**Choice of biaxial strain in the (001) plane to reach a specified mean nearest-neighbour distance for NiIrSi2 (Pmn2_1)**

This section determines, by PBE calculations in VASP, the biaxial strain in the (001) plane that brings the mean nearest-neighbour distance of NiIrSi2 (Pmn2_1) to 2.3542 Å with a tolerance of 0.0020 Å. Runs may be carried out at -3, -1.5, 0, +1.5 and +3 %, and at no other settings.

At 0 %, the starting point, the result is 2.3687 Å. It is known that stretching a crystal usually moves its atoms apart. With the present value too high, the search therefore moves to -3 %, which returns 2.3506 Å. With the results at -3 % and 0 % on either side of the target, -1.5 % is chosen as a point in between, giving 2.3593 Å. Between the adjacent settings -3 % and -1.5 % the result crosses 2.3542 Å, but neither result is within tolerance, so no available setting qualifies. The closest is -3 % (2.3506 Å). Interpolating linearly between them gives an estimate of about -2.4 %.